Tuning the strain normal to the plane of CsRbH2 (P4/mmm) through the biaxial strain in the (110) plane

The task is to find the biaxial strain in the (110) plane at which CsRbH2 (P4/mmm) has a strain normal to the plane of 1.2 %. A deviation of 0.1 % is allowed. Each run uses AM05 in Quantum ESPRESSO. Only a fixed set of settings is available. These are -2.4, -1.2, +1.2 and +2.4 %.

A first run at -1.2 % gives 0.6 %.

So far the result is too low. Since a crystal that is stretched in a plane usually gets thinner across it, we move to -2.4 %. The result is 1.2 %.

This value is close enough to the target. No further runs are needed.